Here the candidates are 13 films with (11-20) faces, and the target is an electron affinity of 2.7 eV within 0.1 eV. We compute it with HSE06 in VASP 6.6.1 for one crystal at a time. The structures used here were not relaxed with the same method: they had been relaxed with PBEsol beforehand. Before starting, it helps to collect what earlier calculations tell us about the band gap of each candidate:

| candidate | crystal structure | film | band gap (eV) |
|---|---|---|---|
| AlBP2(11-20) | R3m | 3.5 Å | 2.369 |
| MgZnPI(11-20) | P3m1 | 8.5 Å | 2.498 |
| CdPb3S4(11-20) | R-3m | 4.1 Å | 2.788 |
| SnPb4TeSe4(11-20) | R3m | 6.5 Å | 0.796 |
| MgSnN2(11-20) | R3m | 5.1 Å | 1.057 |
| In20Sb2As3P15(11-20) | – | 10 Å, Sb at the surface | 1.530 |
| Ge2TeS(11-20) | R3m | 6.0 Å | 0.862 |
| NaLi5P2(11-20) | P3m1 | 6.5 Å | 1.549 |
| CdTe(11-20) | wurtzite | 9.2 Å | 2.484 |
| Al2GaSb3(11-20) | P3m1 | 6.5 Å | 0.468 |
| Cd3TeSeS(11-20) | P3m1 | 8.7 Å | 2.279 |
| NaBiS2(11-20) | R-3m | 8.1 Å | 2.541 |
| Sn2TeS(11-20) | R-3m | 4.3 Å | 1.626 |

In earlier work on films with (11-20) faces, crystals with a larger band gap mostly had a smaller electron affinity. We rely on this trend, within films with (11-20) faces, to pick the next candidate.

The first candidate is MgZnPI(11-20), and its electron affinity comes out as 3.6 eV. That is too high, so the next candidate has a larger band gap: CdPb3S4(11-20), with 2.788 eV. It gives 2.7 eV. That makes it the crystal we set out to find.